Here we're looking for the biaxial strain in its plane that gives ReMoS4 (single layer) a film height of 3.189 Å, within 0.004 Å. The calculations are done with CHGNet 0.3.0 in the chgnet package. The runs are limited to -1.6, -0.8, 0, +0.8 and +1.6 %, with nothing in between.

We start at 0 % and get 3.139 Å. We're under the target. To see which way things go, we try +0.8 %, and that gives 3.118 Å. If you draw a straight line through the last two points, it reaches the target near -1.90 %. So we go to -1.6 %, the closest available, and get 3.189 Å. So we're within the tolerance, and that ends the search.